The aim here is to find the share of Si replaced by Sn that gives HfTiSi2Ge2 (F222) a lattice parameter b of 8.583 Å, within 0.008 Å. All runs use PET-MAD-S 1.6, in UPET. The calculations cover only the settings 0, 8.33, 12.5 and 25 %.

The first setting is 25 %. It gives 8.756 Å. Too high a result at the end of the range leaves only one direction open. The first run gave such a result. The next run therefore uses 8.33 %. It yields 8.646 Å.

This is closer, but still short of the target. The next run goes on to 0 %. It gives 8.587 Å. The result is close enough to the target. The search took three runs.